Goal: a band gap of 1.86 eV for CuCSN (R3m), within 0.02 eV, set by share of S replaced by Se. All runs are LDA calculations in CP2K. The calculations used structures previously relaxed with HSE06. Only the following settings are available for runs: 0, 25, 50, 75 and 100 %.

The first run, at 75 %, gives 1.72 eV. The first value was too low. A run at 25 %, made to find the direction, gives 1.91 eV.

Next is 50 %, between 25 % and 75 %, which bracket the target. It gives 1.80 eV. Look at 25 % and 50 %. No other setting lies between them. The target of 1.86 eV falls between their results. But both results miss the tolerance. So the search ends with 25 % as the closest, at 1.91 eV. Drawing a straight line between the two results gives about 36 %.